### Step by step: matching a target minimum direct gap among crystals that contain germanium

We have 14 crystals that contain germanium, and we want to find one with a minimum direct gap of 0.96 eV, within 0.05 eV. The minimum direct gap is calculated with LDA in CP2K, one candidate at a time. The crystal structures used here were relaxed beforehand with a different method, r2SCAN+rVV10. For each candidate, the mean atomic mass is already available. The table below lists it.

| candidate | mean atomic mass (u) |
|---|---|
| Sc2Ge2Te5 (P-3m1) | 97.0 |
| MgCdGe2O4 (P4mm) | 43.2 |
| GeSnSeS (Pm) | 75.6 |
| GeBiSb3Te7 (P3m1) | 128.3 |
| Y2Ge2O5 (P-3m1) | 44.8 |
| Zn3GeO4 (R3m) | 41.6 |
| Ga2Ge2O5 (P-3m1) | 40.5 |
| In2Ge2O5 (P-3m1) | 50.5 |
| GeSb4Te7 (P-3m1) | 121.1 |
| Sc2Ge2O5 (P-3m1) | 35.0 |
| GeSn3O4 (Cm) | 61.6 |
| CdGePb2O4 (I4mm) | 82.9 |
| Ge3Sn5O8 (Imm2) | 58.7 |
| Ge2Sb4Te5Se3 (Cm) | 107.7 |

When we choose among the candidates, a pattern from earlier results helps. In crystals that contain germanium, those with a higher mean atomic mass mostly have a smaller minimum direct gap.

To begin, we calculate GeSb4Te7 and obtain a minimum direct gap of 0.24 eV. Too low. So the next pick has a lower mean atomic mass. GeSnSeS, with 75.6 u, gives 0.93 eV. That is within the tolerance, which means we have found the crystal we wanted.